## A screen of crystals that contain lutetium by mean nearest-neighbour distance

The candidates are 17 crystals that contain lutetium, and the target is a mean nearest-neighbour distance of 1.86 Å, within 0.04 Å. Calculations with PBEsol in the unnamed plane-wave code treat them one at a time.

For all candidates, the mean atomic mass is available beforehand:

| candidate | mean atomic mass (u) |
|---|---|
| LaLuIn2O6 (R32) | 64.0 |
| LuY3O6 (R3) | 53.8 |
| LuNbC2 (R-3m) | 73.0 |
| LuYB4C4 (P4/m) | 35.5 |
| LuVCd (Fmm2) | 112.8 |
| LuYIn2O6 (Imm2) | 59.0 |
| LaLuO3 (P3m1) | 72.4 |
| LuGe2 (Cmmm) | 106.7 |
| Lu4Y2O9 (R3) | 68.1 |
| LuVIn (Fmm2) | 113.6 |
| KLuZnH6 (P3m1) | 31.7 |
| LuSc4N5 (I4/m) | 42.5 |
| LuScAl2O6 (I-42m) | 37.0 |
| LuRu2Si2 (I4/mmm) | 86.7 |
| Lu2Mn2O7 (Fd-3m) | 52.0 |
| LaLu3O6 (P3m1) | 76.0 |
| LuNiBC (P4/nmm) | 64.1 |

For crystals that contain lutetium, earlier results link a higher mean atomic mass with a larger mean nearest-neighbour distance in most cases, which indicates where to look next.

1. The search opens with LuRu2Si2, at 2.50 Å.
2. A value that is too high calls for a lower mean atomic mass, so LuScAl2O6, whose mean atomic mass is 37.0 u, is calculated next, giving 1.93 Å.
3. Since the result exceeds the target, the next choice is KLuZnH6, whose mean atomic mass of 31.7 u is lower. It yields 1.90 Å.

This crystal is the one sought, which ends the search after three runs.